For CsBa2AsBr2 (P-6m2), we seek the biaxial strain in the (0001) plane at which the density comes to 4.22 g/cm³ within 0.01 g/cm³, using PBE calculations in VASP 6.6.1. Calculations are available only at -1.5, -0.75, 0, +0.75 and +1.5 %, so the answer must be chosen from these settings.

The first run, at 0 %, gives 4.18 g/cm³. Because stretching a crystal usually lowers its density, a value that is too low calls for a move to −0.75 %. That setting gives 4.22 g/cm³. The result is within the tolerance, which ends the search after two runs.